The energy above the bulk of sheets that contain platinum: locating a target value

Among 15 sheets that contain platinum, one is to be found whose energy above the bulk equals 0.32 J/m² within a tolerance of 0.01 J/m². The candidates are calculated one after another, with PET-MAD-S 1.6+D3(BJ) in UPET. The table below lists the layer spacing of the candidates, taken from earlier calculations.

| candidate | form | layer spacing (Å) |
|---|---|---|
| HfPtS4 | 3 layers | 5.69 |
| Hf4PtSe2S8 | 2 layers | 5.95 |
| HfPtSe4 | 2 layers | 6.11 |
| PdPt3S8 | 2 layers | 5.33 |
| TiPt2Se4S2 | 2 layers | 5.76 |
| HfPtSe2S2 | 2 layers | 5.91 |
| ZrPtSn2Se8 | 2 layers | 6.12 |
| HfPt2S6 | 2 layers | 5.47 |
| PtSnSe2S2 | 3 layers | 5.85 |
| PtSnS4 | 3 layers | 5.50 |
| Pt2SnS6 | 2 layers | 5.46 |
| Pt2SnSe4S2 | 2 layers | 5.64 |
| PtO2 | 3 layers | 4.09 |
| Tl2Pt4Bi3I3 | 2 layers | 6.09 |
| ZrPtSe2S2 | 2 layers | 5.92 |

Earlier results for sheets that contain platinum show a tendency for a larger layer spacing to go with a lower energy above the bulk, and this tendency guides the search.

The first candidate is Pt2SnS6, and its energy above the bulk is found to be 0.38 J/m².

The value lies above the target. A candidate with a larger layer spacing is therefore needed, and ZrPtSn2Se8, with 6.12 Å, is calculated, giving 0.33 J/m².

This crystal meets the target within the tolerance, and no further candidates are examined after two runs.